Finding the biaxial strain in the (0001) plane that gives InSe (P6_3/mmc) the wanted volume per atom

We want the biaxial strain in the (0001) plane at which InSe (P6_3/mmc) has a volume per atom of 29.05 Å³, within 0.08 Å³. The calculations for this are done with r2SCAN+D3(BJ) in VASP. For this question, the runs are limited to -2, -1, 0, +1 and +2 %. Other settings cannot be computed here.

The first run, at +1 %, gives 30.07 Å³. Our result is too high, so we need to move the setting. We know that stretching a crystal usually gives it more volume. That points us to 0 %, which gives 29.68 Å³.

Following a straight line through the last two runs, the target should be at about -1.6 %. So we try -2 %, the nearest available setting, and get 28.88 Å³. The target is somewhere between the results at -2 % and 0 %. A run at -1 %, between them, gives 29.29 Å³. So the search ends without a match. The target, 29.05 Å³, lies between the results of the neighbouring settings -2 % and -1 %, and neither is close enough. Of the two, -2 % comes closest with 28.88 Å³. If we join the two results with a straight line, it crosses the target at about -1.6 %.

To sum up, this table shows each run we made, in the same order as in the text.

| strain (%) | volume per atom (Å³) |
|---|---|
| 1 | 30.07 |
| 0 | 29.68 |
| -2 | 28.88 |
| -1 | 29.29 |